The task is to find the biaxial strain in the (0001) plane that brings the strain normal to the plane of Mg2AsCl (P3m1) to -1.47 % within 0.10 %. To this end, calculations were performed with MACE-MPA-0+D3(BJ) in MACE 0.3.16. The runs are restricted to -2.4, -1.2, +1.2 and +2.4 %, and no other settings are available.

The initial run was made at +1.2 % and produced -0.70 %.

The value obtained so far is too high. Since a crystal that is stretched in a plane usually gets thinner across it, the next run was made at +2.4 %, which gives -1.42 %.

This value agrees with the target of -1.47 % within the tolerance, and the search ends here.